Locating a crystal with a set volume per atom among crystals of three elements

Task: find which of 17 crystals of three elements has a volume per atom of 10.7 Å³, within 0.7 Å³. The volume per atom is calculated for one candidate at a time with r2SCAN+rVV10+SOC in the unnamed plane-wave code.

The table below gives the mean atomic mass of every candidate, known in advance.

```
candidate  structure  mean atomic mass (u)
Mo6BC3          Amm2                  62.3
CaSnO3           R-3                  41.4
Al3Rh2Ru      P4/mmm                  64.6
Ti4CN3        I4/mmm                  30.7
WMoN2           P3m1                  77.0
CaSnF6         Fm-3m                  34.1
Ti3C2N        I4/mmm                  30.3
Si2Ge3Sn3       P3m1                  78.8
TaNbC2           P-6                  74.5
Zn3Te2Se       I-4m2                  88.4
WSeS           P-6m2                  98.3
Hf3C2N        I4/mmm                  95.6
TiTaN         P4/nmm                  80.9
Ga3InS4         P3m1                  56.5
Ta2NbP3         Amm2                  91.3
Ti6BC3          Amm2                  33.4
In2GeTe4         R3m                 116.1
```

Earlier results for crystals of three elements show that those with a higher mean atomic mass mostly have a larger volume per atom. This guides the choice of candidates.

First candidate: In2GeTe4. Calculated volume per atom: 30.0 Å³. This is too high, so a crystal with a lower mean atomic mass is next: CaSnF6, with 34.1 u. It gives 18.5 Å³. Too high. Moving to a lower mean atomic mass, Ti3C2N (30.3 u) is calculated and yields 9.8 Å³. Below target. The next candidate, Ti6BC3, has a higher mean atomic mass of 33.4 u and returns 10.8 Å³. This is the crystal that was looked for, and the search ends.